# Control of strain normal to the plane in SnPbSeS (R3m) by biaxial strain in the (0001) plane

This section searches for the biaxial strain in the (0001) plane that gives SnPbSeS (R3m) a strain normal to the plane of −1.54 %, with a tolerance of 0.20 %. All runs use PBEsol, as implemented in GPAW. Calculations are available only at -2, -1, +1 and +2 %.

The search begins at +2 %, with a result of −2.19 %. So far the value is too low. The next setting, −1 %, is chosen on the side indicated by the fact that a crystal that is stretched in a plane usually gets thinner across it, and it gives 1.08 %. The last two runs, joined by a straight line, point to about +1.4 %. At +1 %, the nearest available setting, the result is −1.09 %. None of the available settings gives a result within the tolerance. The target −1.54 % lies between the results of the neighbours +1 % and +2 %. The closer one is +1 %, at −1.09 %. A linear estimate places the target at about +1.4 %.